Target: a density of 5.289 g/cm³ (tolerance 0.020 g/cm³) for Ge (Ia-3), adjusted through the biaxial strain in the (110) plane. Method: PBE, CP2K. Calculations are available only at -1.5, 0, +1.5 and +3 %.

The search starts at 0 %, with a result of 5.415 g/cm³. The value obtained so far is too high, and stretching a crystal usually lowers its density. The search therefore moved to +1.5 %, where the result is 5.302 g/cm³. This meets the target within the tolerance, so the search terminates.